Which of these 10 crystals of space group Cm has a Young's modulus of 89.2 GPa, to within 2.0 GPa? We work through them one at a time with PBEsol in GPAW.

Before starting, it helps to have the mean nearest-neighbour distance of each candidate at hand. These values come from earlier calculations:

| candidate | mean nearest-neighbour distance (Å) |
|---|---|
| In6AsP5 | 2.55 |
| AlIn2Sb2P | 2.53 |
| Al2InSbP2 | 2.44 |
| Al6Sb3AsP2 | 2.46 |
| Al6As5P | 2.42 |
| Al2InAsP2 | 2.41 |
| WMo2C3 | 2.18 |
| Al6Sb3As2P | 2.48 |
| SiGe11 | 2.44 |
| Al2InBiP2 | 2.45 |

To pick candidates we lean on earlier results for crystals of space group Cm: those with a larger mean nearest-neighbour distance mostly have a lower Young's modulus.

1. First up is WMo2C3, with a result of 657.1 GPa.
2. The result is above the target. We move to a larger mean nearest-neighbour distance and pick Al6Sb3As2P (2.48 Å), which gives 85.8 GPa.
3. A straight line through the last two results puts the target at a mean nearest-neighbour distance of about 2.48 Å. Of the candidates left, Al6Sb3AsP2 comes nearest (2.46 Å), and it gives 88.0 GPa.

That is within the tolerance, so this is the crystal we were looking for.